The target is a minimum direct gap of 0.73 eV for ZnPbO2 (P4/nmm), within 0.02 eV. The setting to vary is the biaxial strain in the (001) plane. Each run uses PBE+D3(BJ) in CP2K. The available settings are 0, +1, +2 and +3 %. No others can be used.

First run: at 0 %, the value is 0.98 eV.

An extreme setting was tried first. The value there is too high. Only one direction is left open. Setting +2 % is run next. It yields 0.72 eV.

That lies within the tolerance. The search took two runs.

Interpolated between runs, the exact target of 0.73 eV lies near +1.92 %.